# Effect of biaxial strain in the (001) plane on the minimum direct gap of ZrHfO4 (Pmmn)

The question is which biaxial strain in the (001) plane brings the minimum direct gap of ZrHfO4 (Pmmn) to 7.39 eV, within 0.02 eV. It is answered with GLLB-SC in GPAW 26.7.0. Structure relaxation was done with PBE prior to the calculations listed here. Values are available at -1.6, -0.8, 0, +0.8 and +1.6 %. Other settings have no entries.

The search begins at 0 %, with a result of 7.34 eV. This is too low. One run does not show which way to go, so a second run is made at -1.6 %. It gives 7.45 eV.

Drawing a straight line through the last two results puts the target near -0.73 %. The closest setting we can use is -0.8 %. The result is 7.40 eV. That is within the tolerance. In total the search took three runs.